At which biaxial strain in the (0001) plane does the Fermi velocity of AuPd (R-3m) reach 4.891 ×10⁵ m/s? We allow a tolerance of 0.020 ×10⁵ m/s and find the answer with PBE calculations in CP2K. The settings available to us are limited to 0, +0.8, +1.6 and +2.4 %, so the search has to stay within these values.

As a starting point we choose 0 %, and the calculation gives 5.014 ×10⁵ m/s. With +1.6 %, the next run gives 4.769 ×10⁵ m/s. We chose this setting because the first run, made at one end of the range, gave a value that was too high, which leaves only the settings on one side. The last two runs define a straight line, and that line reaches the target near +0.80 %. The closest setting on offer is +0.8 %. It gives 4.884 ×10⁵ m/s. This is close enough to the target of 4.891 ×10⁵ m/s, so the search ends after three runs.

The table below lists every run described above, in the order in which it was made.

```
strain (%)  mean Fermi velocity (×10⁵ m/s)
0                                    5.014
1.6                                  4.769
0.8                                  4.884
```